Search for a target transverse speed of sound among crystals of space group Pm-3n

Among 11 crystals of space group Pm-3n, a crystal is sought whose transverse speed of sound equals 2.401 km/s, within 0.040 km/s. Each candidate is calculated in turn with MACE-MPA-0 in MACE 0.3.16.

Each candidate's volume per atom, from earlier calculations, appears in the table below.

| candidate | volume per atom (Å³) |
|---|---|
| MnW3 | 14.83 |
| AgMo3 | 15.98 |
| Ta3Pt | 17.08 |
| Mn3Si | 11.12 |
| PtW3 | 15.51 |
| Ta3Ir | 16.99 |
| Hf3Pt | 19.68 |
| NiMo3 | 14.67 |
| Mo3Ge | 15.32 |
| Ta3Pd | 17.04 |
| Nb3Cd | 18.53 |

For crystals of space group Pm-3n, earlier results indicate that the transverse speed of sound is mostly lower where the volume per atom is larger. This trend guides the choice. For the first candidate, Mo3Ge, the transverse speed of sound comes out as 3.111 km/s. Since the result exceeds the target, the next candidate is Ta3Pt, with a larger volume per atom of 17.08 Å³. Its result is 2.421 km/s. That crystal meets the target of 2.401 km/s, and the search stops here.